We look for a Debye temperature of 341.75 K, within 9.00 K, among 14 crystals that contain cadmium, calculating one candidate at a time with PBEsol in VASP.

From earlier calculations we already know the volume per atom for each candidate:

\begin{tabular}{lr}
\hline
candidate & volume per atom (Å³) \\
\hline
Mg4CdSe3S2 (I-4m2) & 25.028 \\
CdSe (zinc blende) & 28.234 \\
Cd4SiSnO8 (F-43m) & 12.853 \\
Mg2ZnCdSe4 (C2/m) & 20.378 \\
NaCdO2 (P4/mmm) & 12.112 \\
Mg2ZnCdSe2S2 (Cmm2) & 23.859 \\
CdSiSb2 (I-42d) & 29.857 \\
ZrCdAu6Se6 (R3) & 24.234 \\
ZnCd2Te3 (P3m1) & 32.086 \\
Zn3CdSeS3 (P3m1) & 21.336 \\
MgCd3SeS3 (R3m) & 25.032 \\
Mg2ZnCdS4 (Pm) & 22.200 \\
CdCu (P4/mmm) & 15.448 \\
CdMoSiO6 (P312) & 11.215 \\
\hline
\end{tabular}

In earlier results for crystals that contain cadmium, the Debye temperature mostly falls as the volume per atom rises, so a larger volume per atom points to a lower Debye temperature. This guides our choice.

The calculation for Mg2ZnCdSe2S2, the first candidate, gives 255.83 K.

This lies below the target. A crystal with a smaller volume per atom comes next, namely Mg2ZnCdSe4 (20.378 Å³), and the result is 309.12 K.

Too low. We pick a crystal with a smaller volume per atom, CdCu (15.448 Å³), and get 231.80 K.

Against the rule of thumb, CdCu took us away from the target. The volume per atom alone does not decide the result, so the search goes on. Since the value is too low, the next candidate has a smaller volume per atom: CdMoSiO6 with 11.215 Å³, giving 467.59 K.

Draw a straight line through the last two results: it reaches the target at a volume per atom of about 13.474 Å³. Among those left, Cd4SiSnO8 with 12.853 Å³ is nearest. Its result is 346.41 K.

This is the crystal we were looking for.